The question is which of 10 crystals of space group I4/mmm that contain molybdenum has a maximum zone-centre phonon frequency without LO shift of 348.99 cm⁻¹, within 8.00 cm⁻¹. The maximum zone-centre phonon frequency without LO shift is calculated for one candidate at a time with PBEsol in Quantum ESPRESSO.

The following table lists the mean atomic mass of the candidates, which is known beforehand.

| candidate | mean atomic mass (u) |
|---|---|
| Al3Mo2 | 55 |
| W2Mo | 155 |
| Al2Mo | 50 |
| Nb2Mo | 94 |
| Ti2MoCN2 | 39 |
| TiAl2Mo | 49 |
| MoSi2 | 51 |
| TiMo2 | 80 |
| Al3Mo | 44 |
| CaMo2As2 | 76 |

Earlier results for crystals of space group I4/mmm that contain molybdenum indicate that those with a higher mean atomic mass mostly have a lower maximum zone-centre phonon frequency without LO shift, and the choice was guided by this.

1. MoSi2 was calculated first and gives 438.35 cm⁻¹.
2. As the result is above the target, CaMo2As2 was chosen next for its higher mean atomic mass (76 u). This gives 277.17 cm⁻¹.
3. From a straight line through the two most recent results, a mean atomic mass of about 65 u is expected to meet the target. Al3Mo2, with 55 u, is nearest among those left and yields 345.89 cm⁻¹.

This crystal meets the tolerance and is the one that was looked for.